At which biaxial strain in the (001) plane does the density of states near the Fermi level of Ti5SnN6 (C2/m) come to 0.524 states/eV per atom, within 0.005 states/eV per atom? Calculations with PBE, run in VASP, are used to answer this. No settings other than 0, +1.5, +3 and +4.5 % are available for runs.

The first run is made at +4.5 %. Result: 0.554 states/eV per atom.

The result from the first run, made at one end of the settings, is too high. The search is thus confined to one side, and +1.5 % follows. The value obtained is 0.495 states/eV per atom.

A linear estimate from the last two runs puts the target near +3.0 %. The closest setting available is +3 %, which gives 0.527 states/eV per atom.

This is within the tolerance of the target, and the search ends.